Finding the biaxial strain in the (0001) plane that gives HfSe2 (CdI2 type) a chosen in-plane stress

For HfSe2 (CdI2 type), the biaxial strain in the (0001) plane is varied until the in-plane stress reaches -1.3 GPa within 0.2 GPa, with each run calculated by r2SCAN+rVV10 in VASP. The choice is limited to -1.5, -0.75, +0.75 and +1.5 %, because runs were possible only at these settings.

The first run, at +0.75 %, gives 1.1 GPa. Up to this point the value was too high. It is known that more stretching needs more tensile stress, so the search moved to -1.5 % and obtained -2.4 GPa.

From a straight line through the last two runs, the target should be reached near -0.79 %. The run at -0.75 %, the nearest available setting, gives -1.2 GPa. The difference from the target is within the tolerance, and the search was complete after three runs.

The runs described so far are summarised below in the order in which they were made.

| strain (%) | in-plane stress (GPa) |
|---|---|
| 0.75 | 1.1 |
| -1.5 | -2.4 |
| -0.75 | -1.2 |